This section determines the share of S replaced by Se at which Mo4Te5S3 (Cm) has a density of 6.865 g/cm³, within 0.030 g/cm³, using rev-vdW-DF2 in VASP. Only the following settings are available for the runs: 0, 33.3, 66.7 and 100 %.

With the first setting, 33.3 %, the value is 7.053 g/cm³. One run leaves the direction open, and the value is too high. The second run, at 100 %, gives 7.399 g/cm³. Wrong direction. Going to the other side, to 0 %, gives 6.872 g/cm³. With this, the search is complete after three runs.